## Finding a crystal with a set minimum direct gap among crystals that contain sodium

Out of 10 crystals that contain sodium, we want the one with a minimum direct gap of 2.043 eV within 0.200 eV. The minimum direct gap comes from PBEsol calculations in FLEUR, done candidate by candidate. The crystal structures were relaxed beforehand with r2SCAN, not with the method used for these values.

Below is the mean atomic mass of each candidate, known before the search starts.

```
candidate   structure  mean atomic mass (u)
NaCl        rock salt                  29.2
Na2TeBr6        Fm-3m                  72.6
NaTlS2           R-3m                  72.9
Cs2NaLaCl6     P4/mmm                  64.0
K2NaAlF6        Fm-3m                  24.2
NaMgSb         P4/nmm                  56.4
NaTlCl3         Fm-3m                  66.7
NaLi2LaSb2      P-3m1                  69.9
Na2TaNbO6       Fm-3m                  41.6
CsNaNb2O6      P4/mmm                  43.8
```

For crystals that contain sodium, earlier results show a minimum direct gap that is mostly smaller where the mean atomic mass is higher. We let this guide which candidate to try. The first candidate is CsNaNb2O6. Its minimum direct gap comes out as 1.470 eV. Below target, so we go to Na2TaNbO6, whose mean atomic mass is lower at 41.6 u. Result: 1.921 eV. That is within the tolerance, so this is the crystal we were looking for.